The target is a mean nearest-neighbour distance of 1.9677 Å for ScAl2BiO6 (R3), with a tolerance of 0.0005 Å. The setting varied is strain along [1-100] under uniaxial stress, and each point is calculated with PBE in VASP. Only -1.6, -0.8, 0, +0.8 and +1.6 % can be used as settings for the runs.

The first run, at 0 %, gives 1.9719 Å. The search moves to -1.6 %, because the value is too high and stretching a crystal usually moves its atoms apart. The result there is 1.9630 Å.

A straight line through the two latest results crosses the target at roughly -0.76 %. With -0.8 % as the nearest available setting, the run gives 1.9674 Å. With the result this close to 1.9677 Å, within the tolerance, no further runs are needed. The search took three runs.